In this exercise we look for the strain along [010] under uniaxial stress at which Al2Ga2AsP3 (Fmm2) has a mean nearest-neighbour distance of 2.3906 Å, within 0.0005 Å. The calculations are done with PBE in the unnamed plane-wave code. We are restricted to the settings -1, 0, +1 and +2 %, and no other runs can be performed.

A first calculation at +2 % yields 2.3999 Å. So far the value is too high. Since stretching a crystal usually moves its atoms apart, the next setting should lie on the side that corrects this, and we therefore try +1 %, which gives 2.3985 Å. That moved towards the target without reaching it, so the next run goes on to 0 % and yields 2.3946 Å. Drawing a straight line through the last two results, we expect the target near −1.0 %. We therefore run at −1 %, the closest setting available, and obtain 2.3908 Å. That is close enough to 2.3906 Å to meet the tolerance, and the search is therefore finished.